Using PBEsol+D3(BJ) in SIESTA, I calculate the formation energy of 14 crystals that contain zinc one by one until one comes to -0.8354 eV/atom, within 0.0400 eV/atom. The mean atomic mass is known for all candidates. The table below shows it.

| candidate | mean atomic mass (u) |
|---|---|
| Zn5SeS4 (I-4m2) | 53.4 |
| MgZnSe2 (P3m1) | 61.9 |
| Zn6P3BrCl2 (P31m) | 53.0 |
| ZnCdCl4 (C2/m) | 53.3 |
| Zn2Cu4GeSnSe8 (C2) | 75.5 |
| Zn3Cd3Te5S (P3m1) | 100.3 |
| ZnHgAsI (P3m1) | 116.9 |
| Zn2Al3InO8 (Cm) | 32.5 |
| Cu2ZnSnSe4 (I-4) | 78.4 |
| Mg2ZnCdSe4 (P3m1) | 67.8 |
| NaZnHBr2 (Pmmm) | 49.8 |
| Zn5Te2S3 (I-4m2) | 67.8 |
| Zn2PBr (P3m1) | 60.4 |
| ZnCd4Se5 (I-4m2) | 91.0 |

In earlier results for crystals that contain zinc, the mean atomic mass and the formation energy mostly rise together: a higher mean atomic mass usually means a higher formation energy. I let this guide the search.

My first calculation is for ZnCdCl4, which gives -1.2420 eV/atom.

I need a higher value, so I go to a crystal with a higher mean atomic mass. For Mg2ZnCdSe4, with 67.8 u, I get -0.8268 eV/atom.

This is the crystal I was after, which ends the search.